VASP 6.6.1 calculations with PBE guide the search. The target is a density of 5.54 g/cm³ for Cd5TeSeS3 (Imm2), within 0.03 g/cm³. We vary the pressure. Only a fixed set of settings is available: 0, 2, 4, 6 and 8 GPa.

At 0 GPa the calculation gives 5.01 g/cm³. Here pressure raises the density. Our result is too low, so 4 GPa is the sensible next step. It yields 5.38 g/cm³.

The last two runs give a linear estimate of about 5.7 GPa. We choose 6 GPa, the closest setting, and find 5.53 g/cm³. That is close enough to 5.54 g/cm³, and we stop here after three runs.